# Biaxial strain in the (0001) plane and the volume per atom of Si3N4 (P31c)

The task is to find the biaxial strain in the (0001) plane at which Si3N4 (P31c) has a volume per atom of 10.17 Å³, within 0.03 Å³. The runs use SevenNet-0 in SevenNet 0.13.0. Runs can be made only at -3.6, -2.4, -1.2 and 0 %. Settings in between cannot be run.

The first run is at 0 %. It gives 10.67 Å³. Because stretching a crystal usually gives it more volume and the current value is too high, the next setting to try is −2.4 %. This yields 10.33 Å³. From the last two runs, a straight line puts the target at about −3.5 %. At −3.6 % the value is 10.16 Å³. That meets the tolerance, and the search stops after three runs.